To find a crystal among 11 crystals that contain selenium with a band gap of 0.31 eV to within 0.06 eV, sequential PBE+D3(BJ) calculations were carried out in CP2K. For each candidate, the formation energy had been obtained in earlier calculations. These values are shown below.

| candidate | structure | formation energy (eV/atom) |
|---|---|---|
| Cu6Te2Se3S | P3m1 | -0.0483 |
| Zn3CdTe2SeS | Cm | -0.5284 |
| Zn2SeS | P-4m2 | -0.7533 |
| SbAsTe2Se | R3m | -0.1228 |
| Zn5CdSe6 | Amm2 | -0.3164 |
| Rb4SrSe2F2 | P4/mmm | -1.5826 |
| Hg4Te2SeS | Pm | -0.1108 |
| Li3PSe3S | Cm | -0.8162 |
| Sb6Te6Se2S | Cm | -0.1575 |
| InAuSeS | R3m | -0.2700 |
| Bi4Sb4Te5SeS6 | Pm | -0.2218 |

For crystals that contain selenium, earlier results indicated that the band gap was mostly smaller when the formation energy was higher. The choice of candidates followed this trend.

For Rb4SrSe2F2, calculated first, the band gap came out as 1.02 eV.

The result exceeded the target, so a candidate with a higher formation energy was calculated next. For Li3PSe3S, with -0.8162 eV/atom, the result was 1.90 eV.

With Li3PSe3S, the result moved in the wrong direction, which indicated that the formation energy was not all that counted. Further candidates were calculated. Since the value exceeded the target, the next candidate was chosen with a higher formation energy. The calculation for Cu6Te2Se3S (-0.0483 eV/atom) yielded 0.00 eV.

Drawing a straight line through the last two results gave an estimated formation energy of about -0.1736 eV/atom. The closest remaining candidate was Sb6Te6Se2S, with -0.1575 eV/atom, which gave 0.30 eV.

The calculation for Sb6Te6Se2S gave 0.30 eV, which met the target of 0.31 eV. In total, four runs were needed.